### Which biaxial strain in the (001) plane gives Al3Cu4 (C2/m) the strain normal to the plane we want

At what biaxial strain in the (001) plane does the strain normal to the plane of Al3Cu4 (C2/m) come to 1.5 % (within 0.3 %)? To find out, we ran PET-OMat-S calculations in UPET. The available settings are -2, -1, +1 and +2 %, and no others can be run.

The first result, at -2 %, is 3.0 %. Running -1 % next gives 1.4 %. The choice of side comes from the fact that a crystal that is stretched in a plane usually gets thinner across it, and the value before it was too high.

With that, the result is inside the tolerance and no further runs are needed. An interpolation between the runs puts exactly 1.5 % at roughly -1.06 %.